Which of 11 films with (110) faces has an ionisation energy of 4.6 eV, within 0.1 eV? We answer this one candidate at a time. Each calculation uses r2SCAN in VASP.

The table gives the band gap for each candidate. These values come from earlier calculations.

| candidate | crystal structure | film | band gap (eV) |
|---|---|---|---|
| NbVO4(110) | I4_1md | 7.0 Å | 0.454 |
| Na2PtH6(110) | Fm-3m | 10.2 Å | 4.098 |
| H4BrN(110) | P-43m | 14.0 Å | 4.396 |
| CdPb4Te5(110) | I4/m | 14.2 Å | 0.912 |
| NbN(110) | I4_1md | 17.5 Å | 0.396 |
| MgTe2(110) | Pa-3 | 9.9 Å | 1.304 |
| TiO2(110) | I4_1/amd | 6.7 Å | 2.594 |
| In2SbAs(110) | I-42d | 6.7 Å | 0.535 |
| AgInTe2(110) | I-42d | 9.1 Å | 1.403 |
| SrMgSe2(110) | P4/mmm | 14.8 Å | 1.575 |
| TlI(110) | CsCl type | 14.9 Å | 2.164 |

For films with (110) faces, band gaps and ionisation energies mostly rise together in earlier results. So a larger band gap points to a higher ionisation energy. The choice follows this rule.

We start with TiO2(110). The result is 6.8 eV. This is too high. So a crystal with a smaller band gap comes next. That is NbN(110), with a band gap of 0.396 eV. It gives 2.9 eV. The linear estimate from the last two results is a band gap of about 1.354 eV. The closest remaining candidate is AgInTe2(110), with 1.403 eV. Its result is 5.4 eV. Draw a straight line through the last two points. It meets the target near a band gap of 1.081 eV. CdPb4Te5(110) is closest, at 0.912 eV, and yields 4.7 eV. This matches the target of 4.6 eV. The crystal sought is found after four runs.